Which of 10 crystals of three elements has a net spin moment per atom of 0.64 μB, within 0.01 μB? Runs with PBEsol in VASP 6.6.1 test one candidate at a time.

Earlier calculations give the mean nearest-neighbour distance of each candidate. The table lists them.

```
candidate  structure  mean nearest-neighbour distance (Å)
VPtTe4          P2/m                               2.6845
LiCrO2          C2/m                               2.0019
Ta2CoO6     P4_2/mnm                               1.9900
Mn2TlS2       I4/mmm                               2.4092
FeAuO2          C2/m                               1.9953
TaRuO4        P2_1/c                               2.0124
Co2CuO4       spinel                               1.8980
DyIn5Rh       P4/mmm                               2.8613
FeCuO2          C2/m                               1.8566
Ni6PtSn       P4/mmm                               2.5471
```

Earlier data on crystals of three elements: mean nearest-neighbour distance and net spin moment per atom mostly rise together. So a larger mean nearest-neighbour distance points to a larger net spin moment per atom. This guides the selection.

Run 1 is for TaRuO4. It gives 0.10 μB. The result is too low. Next is a crystal with a larger mean nearest-neighbour distance: DyIn5Rh, with 2.8613 Å. It gives 0.64 μB. It matches 0.64 μB within the tolerance. The search ends with this crystal.